## Adjustment of thickness of a film with (001) faces to reach a target minimum direct gap in YN (rock salt)

The question considered here is the thickness of a film with (001) faces at which YN (rock salt) attains a minimum direct gap of 0.36 eV, with a tolerance of 0.01 eV. Calculations with PBE, carried out in Quantum ESPRESSO, are used to answer it. Calculations are available only at 7.4, 9.8, 12.3 and 14.7 Å.

The search begins at 12.3 Å, where the result is 0.23 eV. This is below the target. As a single run does not show which direction to take, a second run is made at 9.8 Å. It gives 0.28 eV. The last step moved the value in the right direction but not far enough. The next run is at 7.4 Å, further along, and gives 0.35 eV. This is within the tolerance of the target, and the search ends here.